For a set of 12 crystals that contain oxygen, a candidate with a band gap of 0.8 eV, within 0.1 eV, was sought. The calculations were performed with the unnamed plane-wave code and r2SCAN+D3(BJ)-ATM, one candidate at a time. The following table lists the candidates together with their formation energy, taken from earlier calculations.

```json
[
  {"candidate": "CeO2 (fluorite)", "formation energy (eV/atom)": -3.74},
  {"candidate": "CeSnO4 (P4/nmm)", "formation energy (eV/atom)": -2.61},
  {"candidate": "SnO2 (fluorite)", "formation energy (eV/atom)": -1.64},
  {"candidate": "CeSnO4 (P4/mmm)", "formation energy (eV/atom)": -2.56},
  {"candidate": "Ba2NbGaO6 (P4/mmm)", "formation energy (eV/atom)": -2.94},
  {"candidate": "LaAlO3 (R-3c)", "formation energy (eV/atom)": -3.67},
  {"candidate": "La2ScInO6 (P2_1/c)", "formation energy (eV/atom)": -3.36},
  {"candidate": "SnO2 (P3_221)", "formation energy (eV/atom)": -1.47},
  {"candidate": "SiO2 (P3_221)", "formation energy (eV/atom)": -3.04},
  {"candidate": "Ba2ZrTiO6 (Fm-3m)", "formation energy (eV/atom)": -3.55},
  {"candidate": "Te2H3C4NO (P-1)", "formation energy (eV/atom)": 0.00},
  {"candidate": "H3Se2C4NO (P-1)", "formation energy (eV/atom)": -0.10}
]
```

Earlier results for crystals that contain oxygen show that those with a higher formation energy mostly have a smaller band gap. This trend was used to guide the choice of candidates.

For Ba2NbGaO6, the first candidate, the band gap was calculated as 1.0 eV. The value being above the target, the next candidate was CeSnO4 (P4/nmm), which has a higher formation energy (-2.61 eV/atom). It gave 1.4 eV. The result for CeSnO4 (P4/nmm) moved away from the target, contrary to the rule of thumb, which indicates that the formation energy is not the only factor. The search was nevertheless continued. Since the value exceeded the target, CeSnO4 (P4/mmm), with a higher formation energy of -2.56 eV/atom, was calculated next, yielding 1.2 eV. A crystal with a higher formation energy was required, since the result was too high. For SnO2 (fluorite), with -1.64 eV/atom, the calculation yielded 0.9 eV. With this value, the crystal sought was found, and no further candidates were examined.